This section searches 8 films that contain iron for one with a net spin moment per atom of 1.239 μB. A deviation of 0.040 μB is allowed. Each candidate is calculated separately with PBE in SIESTA 5.4.2. We begin with known values. The following table gives the density of states near the Fermi level of each candidate from earlier calculations.

<table>
<tr><th>candidate</th><th>crystal structure</th><th>film</th><th>DOS within 0.2 eV of the Fermi level (states/eV per atom)</th></tr>
<tr><td>Fe3Pt(111)</td><td>Cu3Au type</td><td>4.3 Å</td><td>1.13</td></tr>
<tr><td>FeNi3(111)</td><td>Cu3Au type</td><td>8.2 Å</td><td>0.84</td></tr>
<tr><td>Hf2Fe3Co5(110)</td><td>–</td><td>10 Å, Hf at the surface</td><td>0.58</td></tr>
<tr><td>Ga2Fe3Co5(110)</td><td>–</td><td>10 Å, Ga at the surface</td><td>0.53</td></tr>
<tr><td>FeCo2(0001)</td><td>CdI2 type</td><td>6.2 Å</td><td>1.10</td></tr>
<tr><td>FeCu3(110)</td><td>P4/mmm</td><td>5.4 Å</td><td>0.70</td></tr>
<tr><td>Fe3Ni5Ru2(110)</td><td>–</td><td>9 Å, Ru at the surface</td><td>1.01</td></tr>
<tr><td>Fe2Ni3Pd3(111)</td><td>–</td><td>8 Å, Pd at the surface</td><td>0.74</td></tr>
</table>

Earlier results for films that contain iron show a trend. Those with a higher density of states near the Fermi level mostly have a larger net spin moment per atom. We use this to guide the choice.

1. The search begins with FeCo2(0001). Its net spin moment per atom is 1.997 μB.
2. The last result is above the target. So I looked for a lower density of states near the Fermi level. Fe2Ni3Pd3(111) has a density of states near the Fermi level of 0.74 states/eV per atom and gives 1.122 μB.
3. A straight line through the last two results puts the target at a density of states near the Fermi level of about 0.79 states/eV per atom. Of the remaining candidates, FeNi3(111) comes nearest, with 0.84 states/eV per atom. It gives 1.219 μB.

The result lies within the tolerance. This crystal is the answer, found after three runs.